For Cs2TiIBrCl4 (I4mm), we look for the thickness of a film with (100) faces at which the band gap comes to 1.51 eV within 0.02 eV. All runs use LDA and are done in the unnamed code. Runs can be done at 3.7, 7.4, 11.1 and 14.8 Å, but not at any setting in between or beyond.

The search begins at 11.1 Å, with a result of 1.31 eV. That is too low, and one run does not show which way to go, so a second run is made at 14.8 Å. It gives 1.23 eV. The step made things worse, so the next run is at 7.4 Å, in the opposite direction, and gives 1.52 eV. This lies within the tolerance, and we stop here after three runs.